This entry records a search for the biaxial strain in the (0001) plane at which MgZnSe2 (P6_3mc) attains a minimum direct gap of 3.405 eV to within 0.020 eV, using PBE0@PBE in GPAW 26.7.0. Atomic positions and cells were taken from a prior relaxation with LDA. Calculations for this entry are available only at 0, +1.2, +2.4 and +3.6 %.

The opening run is made at +2.4 % and comes out at 3.235 eV. Since the result is too low and one run cannot indicate the direction, +1.2 % is tried next, with the result 3.414 eV.

With this the result falls inside the tolerance, so no further runs are needed. An interpolation between the runs places the exact value of 3.405 eV at roughly +1.26 %.